This section searches 12 crystals of space group Im-3m for a density of states near the Fermi level of 0.36 states/eV per atom, with a tolerance of 0.04 states/eV per atom. The density of states near the Fermi level of each candidate is computed in turn with Quantum ESPRESSO at the PBEsol level.

The following table gives the volume per atom of every candidate. These values come from earlier calculations.

```
candidate,volume per atom (Å³)
In4Ni3Ag,15.948
Mn3Fe5,10.707
Ga3Ir4Si,13.601
Ni3Ru5,12.460
Al3Ni4Sn,12.643
NiHg4,21.791
ZrGa3Ir4,14.677
Al3Ni4Pt,12.049
Hg4Pt,24.109
Tl4Pt,28.088
Ag4Pt,21.436
Li4Pt,19.220
```

Among crystals of space group Im-3m, a larger volume per atom has mostly gone together with a lower density of states near the Fermi level in earlier results, and the choice was made accordingly.

1. The first candidate is Li4Pt, with a density of states near the Fermi level of 0.22 states/eV per atom.
2. The value is below the target, and In4Ni3Ag, with a smaller volume per atom of 15.948 Å³, is tried next. It gives 0.38 states/eV per atom.

Since the result agrees with 0.36 states/eV per atom, this crystal is the one that was looked for.